Locating a target density for Si3GeC4 (Pmm2) by scanning the pressure

Using VASP at the r2SCAN+rVV10 level, we search for the pressure that brings the density of Si3GeC4 (Pmm2) to 3.91 g/cm³ within 0.01 g/cm³. We considered exclusively the values 0, 1, 2 and 4 GPa.

At 0 GPa, the initial calculation yields 3.75 g/cm³. The value so far is too low. Since pressure raises the density, the next run uses 2 GPa and gives 3.85 g/cm³. Following a straight line through the latest pair of runs points to roughly 3.2 GPa. The calculation at 4 GPa returns 3.91 g/cm³. With 3.91 g/cm³ at 4 GPa, the target of 3.91 g/cm³ is reached in three runs.